Screening crystals of space group C2/m that contain oxygen by minimum direct gap

Among 8 crystals of space group C2/m that contain oxygen, you look for a minimum direct gap of 6.74 eV, with a tolerance of 0.20 eV. The calculations run one by one in GPAW with GLLB-SC. All calculations use geometries relaxed beforehand with LDA.

You start from the known mean atomic masses of the candidates, listed below.

```
candidate,mean atomic mass (u)
Si3GeO8,24
ScInCu2O4,44
Si3SnO8,28
Ga2O3,37
TiO2,27
Al2O3,20
HfSi3O8,33
AlInCu2O4,42
```

We pick candidates with a simple rule that holds for crystals of space group C2/m that contain oxygen: a higher mean atomic mass usually comes with a smaller minimum direct gap. First you compute AlInCu2O4 and get 2.66 eV. Too low, so you choose Si3GeO8, whose mean atomic mass is lower at 24 u. The calculation gives 6.73 eV. The value is close enough to 6.74 eV, so this crystal is the answer.